The task is to find which of 12 crystals of four elements has a minimum direct gap of 1.917 eV, within 0.060 eV. The minimum direct gap is calculated for one candidate at a time, with RPBE in Quantum ESPRESSO.

Each candidate's mean atomic mass is known already. These values are listed below.

```
candidate,mean atomic mass (u)
Al2InBN4 (P-42m),29
ZrTiPb2O6 (P4/mmm),65
HfTiPb2O6 (P4/mmm),74
CdPbTeSe (R3m),132
ZnCd2SeS2 (P3m1),72
YAl2InN4 (P-42m),39
Li2TaNbO6 (P4/m),38
Li2TaSbO6 (P4/m),41
Al2GaInN4 (P-42m),37
AlGaInN3 (P3m1),42
MgCd2SeS2 (P3m1),65
TiSnPb2O6 (P4/mmm),68
```

For crystals of four elements, earlier results indicate that the mean atomic mass and the minimum direct gap mostly move in opposite directions, with a higher mean atomic mass going with a smaller minimum direct gap. We let this guide the search.

1. The first candidate is Al2GaInN4, whose minimum direct gap comes out at 1.748 eV.
2. Since the result is below the target, we turn to a crystal with a lower mean atomic mass, namely Al2InBN4 (29 u). It gives 1.888 eV.

The search is thus finished after two runs, since this crystal is the one we set out to find.